**Selection of a crystal with a target volume per atom from crystals that contain sodium**

The aim is to identify which of 14 crystals that contain sodium has a volume per atom of 21.110 Å³ within 0.600 Å³. Candidates are calculated one after another with PET-OMat-S+D3(BJ) in UPET. Known values of the mean atomic mass for the candidates are collected in the table below.

```
candidate            mean atomic mass (u)
Na3Cu5O4 (Cm)                       37.56
Na2S (antifluorite)                 26.01
NaInSe2 (R-3m)                      73.94
NaBr (rock salt)                    51.45
Na2AlNiF7 (Imma)                    24.06
NaLi5Sb2 (P3m1)                     37.65
NaCl (NiAs type)                    29.22
NaF (rock salt)                     20.99
Na2GaNiF7 (Imma)                    27.94
Na2Zn2O3 (P4_32_12)                 32.11
NaScTe2 (I4/mcm)                    80.79
Cs2NaAlCl6 (Fm-3m)                  52.85
NaLaMg4As4 (P2/m)                   55.88
NaBH4O4 (P2_1/c)                    10.18
```

Candidates are selected using a trend found in earlier results for crystals that contain sodium: those with a higher mean atomic mass mostly have a larger volume per atom.

For NaBH4O4, the first candidate, the calculated volume per atom is 8.563 Å³. A higher mean atomic mass is sought in the next candidate because the last result lies below the target. This leads to NaBr, with 51.45 u, which gives 25.591 Å³. A linear estimate from the last two results places the target near a mean atomic mass of 40.59 u. The closest remaining candidate is NaLi5Sb2, at 37.65 u, which yields 19.843 Å³. The search was concluded without a match after three runs. Based on the results obtained and the rule used to guide the search, the sought crystal is expected to have a mean atomic mass between 37.65 u and 51.45 u, but none of the untried candidates falls within this range. The closest result was obtained for NaLi5Sb2, with 19.843 Å³.